We look for a crystal among 11 films with (110) faces whose electron affinity is 3.530 eV, to within 0.070 eV. Each candidate is calculated in turn, using PBE in GPAW.

For each candidate, the band gap is already available from earlier calculations. These values are collected in the following table.

```
candidate	crystal structure	film	band gap (eV)
SiGe2Sn(110)	I-42d	4.2 Å, H-capped	1.8
KCl(110)	rock salt	6.8 Å	4.1
Na2BrF(110)	P4/mmm	5.6 Å	4.7
BeS(110)	zinc blende	20.7 Å	2.9
ScAlN2(110)	P4/mmm	6.5 Å	1.2
Ge(110)	Ia-3	5.0 Å, H-capped	1.3
MgSiN2(110)	I-42d	6.5 Å	2.3
K6BrCl5(110)	P2/m	3.9 Å	3.7
LiI(110)	–	11 Å, I at the surface	3.6
Mg2SO(110)	P4/mmm	9.7 Å	3.1
Mg2As2O7(110)	C2/m	10.3 Å	3.2
```

The choice of candidates follows a trend seen in earlier results for films with (110) faces. In these, a larger band gap usually comes with a smaller electron affinity. The search begins with KCl(110), which gives an electron affinity of 1.571 eV. The target is higher than this result. A candidate with a smaller band gap is therefore chosen. Ge(110), at 1.3 eV, gives 3.566 eV. This crystal meets the requirement. The search ends after two runs.